# Finding the thickness of a film with (0001) faces at which Ti (P6/mmm) reaches a target density of states near the Fermi level

At what thickness of a film with (0001) faces does Ti (P6/mmm) reach a density of states near the Fermi level of 1.616 states/eV per atom, within 0.020 states/eV per atom? Calculations with PBE in FLEUR MaX-R8.1 can answer that, as follows. Of all the settings one might want, only 4.7, 7.5, 10.4 and 13.2 Å can actually be computed.

At 4.7 Å the result is 1.728 states/eV per atom.

The first run used a setting at one end of the range, and its value came out too high. That leaves only the settings on one side, so the next run uses 10.4 Å. It gives 1.379 states/eV per atom.

Going between 4.7 Å and 10.4 Å, where the target must lie, the run at 7.5 Å gives 1.603 states/eV per atom.

This result is close enough to 1.616 states/eV per atom, and the search ends after three runs.